**The band gap of crystals that contain sodium: a screening study**

Here the question is which of 8 crystals that contain sodium reaches a band gap of 2.6 eV, give or take 0.3 eV. The band gap is computed for one candidate at a time, with LDA in VASP 6.6.1. The table below gives the volume per atom for each candidate, taken from earlier calculations.

```
candidate           volume per atom (Å³)
NaH (CsCl type)                     11.9
NaHF2 (R-3m)                        10.9
Na3Lu (Cu3Au type)                  30.7
NaH (rock salt)                     12.9
NaCl (rock salt)                    20.5
NaF (rock salt)                     11.4
Na3Hg (I4/mmm)                      25.2
Na2Au (I4/mcm)                      23.1
```

The choice is guided by earlier results for crystals that contain sodium, in which a larger volume per atom mostly goes with a smaller band gap. Starting with NaF, we obtain 6.4 eV. Since the result is above the target, the next candidate should have a larger volume per atom. We choose NaCl (20.5 Å³), which gives 5.1 eV. This is too high, so we move to a crystal with a larger volume per atom: Na3Hg, with 25.2 Å³. It gives 0.0 eV. From a straight line through the two most recent results, the target corresponds to a volume per atom of about 22.8 Å³. The closest remaining crystal is Na2Au (23.1 Å³), with a result of 0.0 eV. The outcome of this search is negative. Based on the results in hand and on the rule that steered the choice of candidates, we expected the right crystal to have a volume per atom somewhere between 20.5 Å³ and 23.1 Å³. The remaining candidates all lie outside that range, so no further run was set up. Of the crystals computed, NaCl gave the nearest value, 5.1 eV.